We look for the strain along [010] under uniaxial stress that brings the density of SiGe15 (Pm) to 5.297 g/cm³ (tolerance 0.007 g/cm³), calculating with Tersoff in LAMMPS. The choice is limited to -4.5, -3, -1.5 and 0 %. Settings in between can't be run.

The first run, at 0 %, gives 5.166 g/cm³. So far the result is too low. We know that stretching a crystal usually lowers its density. That points to −3 %, which gives 5.258 g/cm³. The linear estimate from the last two runs is about −4.3 %. The closest available setting is −4.5 %, and it gives 5.300 g/cm³. Good enough. The search is finished.